Finding the pressure at which CO2 (Pbcn) reaches a target minimum direct gap

The aim of this search is to find the pressure at which the minimum direct gap of CO2 (Pbcn) reaches 8.76 eV, within 0.02 eV. Each setting is checked by a calculation with HSE06+D3 in VASP. Runs are possible only at the following settings: 0, 2, 4 and 8 GPa.

The search begins at 4 GPa, where the calculation gives 8.58 eV. The value lies below the target. Since one run alone does not reveal the direction, a second run is made at 2 GPa, which gives 8.48 eV. The linear estimate from the last two runs is about 7.6 GPa. Taking the nearest available setting, 8 GPa, the calculation gives 8.77 eV. The result is within the tolerance, so the workflow accepts it and stops the search.